The density of CO2 (rutile) as a function of the pressure

This search aims to find the pressure at which CO2 (rutile) attains a density of 2.20 g/cm³, to within 0.02 g/cm³, using r2SCAN+rVV10 calculations in VASP 6.6.1. Because the runs could be performed only at 0, 2, 4 and 6 GPa, the search for the wanted value is restricted to these settings.

A first calculation at 0 GPa gives 1.86 g/cm³.

The value so far was too low. Because pressure raises the density, the next run used 4 GPa, which gave 2.21 g/cm³. The value is therefore acceptable, and the search concludes after two runs in total.